For VMoSe2S2 (P3m1), the biaxial strain in the (0001) plane is sought at which the mean nearest-neighbour distance equals 2.4273 Å to within 0.0020 Å. The runs were made in GPAW with PBE+D3(BJ). Calculations can be carried out only at the following settings: -3, -1.5, 0, +1.5 and +3 %.

A first run was made at 0 %, giving 2.4153 Å. It is known that stretching a crystal usually moves its atoms apart. As the current value is too low, +3 % is chosen for the next run, and a value of 2.4392 Å is obtained.

The linear estimate based on the last two runs is about +1.5 %. Since +1.5 % is the nearest available setting, it was chosen, giving 2.4268 Å. The value is accepted, since it falls within the tolerance of the target. The search ends after three runs.